**Search over biaxial strain in the (001) plane for a target density in Ba2HfTiO6 (P4/mmm)**

We asked at which biaxial strain in the (001) plane the density of Ba2HfTiO6 (P4/mmm) reaches 7.35 g/cm³, to within 0.02 g/cm³, and answered this with HSE06 calculations in the unnamed code. Only the settings -1.5, -0.75, 0, +0.75 and +1.5 % are accessible in these calculations.

The search begins at +1.5 %, with a result of 7.13 g/cm³.
Our value is too low. We know that stretching a crystal usually lowers its density, so the next setting to try is 0 %, and it yields 7.29 g/cm³.
Fitting a straight line to the last two points gives an estimate of about -0.56 %. The next run is at the nearest available setting, -0.75 %, and gives 7.36 g/cm³.
The result falls within the tolerance, which completes the search after three runs.